# Search over biaxial strain in the (0001) plane for a chosen basal-plane phonon-limited resistivity at 300 K of Y2C (R-3m)

The aim was to find the biaxial strain in the (0001) plane at which the basal-plane phonon-limited resistivity at 300 K of Y2C (R-3m) reached 37.94 μΩ cm, within 0.60 μΩ cm. This was determined by calculations with PBEsol in the unnamed plane-wave code. The available settings were limited to -3, -2, -1 and 0 %, and no runs were made at other values.

The first run, at 0 %, gave 39.18 μΩ cm. The value from the first run was too high, and that run had already used a setting at the limit of the range. This left settings on one side only. The run with -2 % gave 33.07 μΩ cm. The runs at -2 % and 0 % enclosed the target. A run at -1 %, lying between them, gave 36.12 μΩ cm. No setting met the tolerance. The target of 37.94 μΩ cm fell between the results for the neighbouring settings -1 % and 0 %, yet both missed it. 0 % came closest, at 39.18 μΩ cm. Linear interpolation between the two placed the target at about -0.4 %.

The table below gives every run described above, in the order of execution.

\begin{tabular}{lr}
\hline
strain (\%) & basal-plane phonon-limited resistivity at 300 K (μΩ cm) \\
\hline
0 & 39.18 \\
-2 & 33.07 \\
-1 & 36.12 \\
\hline
\end{tabular}